This search concerns SnSeS (P3m1). We want the biaxial strain in the (0001) plane at which its volume per atom is 24.87 Å³, within 0.03 Å³. All runs use SevenNet-l3i5+D3(BJ) in SevenNet. Only the settings 0, +1, +2 and +3 % can be used for the runs.

The first run is at 0 %. It gives 24.47 Å³.

So far the result is too low. We use a known fact here: stretching a crystal usually gives it more volume. This points to +2 %, which gives 24.89 Å³.

This is within the tolerance, so the search ends.

Between the runs, interpolation gives exactly 24.87 Å³ at about +1.90 %.